### Selection of a crystal with a prescribed band gap from crystals that contain selenium

The aim is to identify, among 10 crystals that contain selenium, a crystal whose band gap is 1.570 eV to within 0.080 eV. Candidates are calculated one after another with PBE0 using VASP 6.6.1. Prior to these calculations, all structures had been relaxed using PBEsol.

The mean atomic mass of each candidate is already known and is listed below.

```
candidate	mean atomic mass (u)
Mg4TeSeS2 (P3m1)	46.0
Na4Mg2Se3S (Fmm2)	41.0
TiSnSe4 (I-4)	80.4
MgCdTeSe (P3m1)	85.8
Zn2Cd2Hg2Se3S3 (Pm)	90.8
Li3BiSe3 (R3c)	66.7
Zn2TeSe (P3m1)	84.3
Hg7Se6S (Imm2)	136.4
Sc2CdSe4 (I-4)	74.0
AlInAg2Se4 (I-4)	84.2
```

Earlier results for crystals that contain selenium show that those with a higher mean atomic mass mostly have a smaller band gap. This guides the choice of the next candidate.

The search starts with MgCdTeSe, which gives 2.417 eV. The value is above the target. Next comes a crystal with a higher mean atomic mass: Zn2Cd2Hg2Se3S3, at 90.8 u. Its result is 1.873 eV. As the result exceeds the target, the next candidate should have a higher mean atomic mass. Hg7Se6S, with 136.4 u, yields 0.234 eV. After three runs, the search is complete and has not found the wanted crystal. The interval from 90.8 u to 136.4 u is where its mean atomic mass is expected to lie, judging by the results so far and the search rule, yet no remaining candidate falls inside it. The value closest to the aim of 1.570 eV was 1.873 eV, obtained for Zn2Cd2Hg2Se3S3.